## The band gap of crystals that contain germanium and the search for a target value

The question was which of 9 crystals that contain germanium would reach a band gap of 2.57 eV, to within 0.10 eV. To answer it, the band gap was calculated for one candidate after another with PBE, using CP2K 2026.2. All crystals had first been relaxed with r2SCAN, and these structures were then used for the calculations. The following table lists the candidates with their mean atomic mass, which did not need to be calculated.

<table>
<tr><th>candidate</th><th>mean atomic mass (u)</th></tr>
<tr><td>W4Si7Ge (Imm2)</td><td>83.72</td></tr>
<tr><td>Zn3Ag3Ge2 (Pmm2)</td><td>83.13</td></tr>
<tr><td>ZrHfSiGe (Pmm2)</td><td>92.61</td></tr>
<tr><td>ZrTiSi2Ge2 (C2)</td><td>56.75</td></tr>
<tr><td>GeSn (Imm2)</td><td>95.67</td></tr>
<tr><td>SiGeO4 (I4_1md)</td><td>27.45</td></tr>
<tr><td>GeO2 (P4_12_12)</td><td>34.88</td></tr>
<tr><td>ZrSi2Ge4SnO16 (Cm)</td><td>33.86</td></tr>
<tr><td>Ge2Sb2Te4Se (Cm)</td><td>108.68</td></tr>
</table>

Since earlier results for crystals that contain germanium mostly paired a higher mean atomic mass with a smaller band gap, this was used to decide which candidate to try. The first candidate was GeSn, with a calculated band gap of 0.00 eV. To bring the value up, a candidate with a lower mean atomic mass was needed. The choice was GeO2, at 34.88 u, and its result was 3.49 eV. A linear estimate based on the last two results gave a mean atomic mass of about 50.90 u. The closest remaining candidate, ZrTiSi2Ge2 at 56.75 u, gave 0.00 eV. The search was stopped because no untried candidate had a mean atomic mass between 34.88 u and 56.75 u, which was the range where the results and the search rule placed the wanted crystal. The nearest value found was 3.49 eV, for GeO2.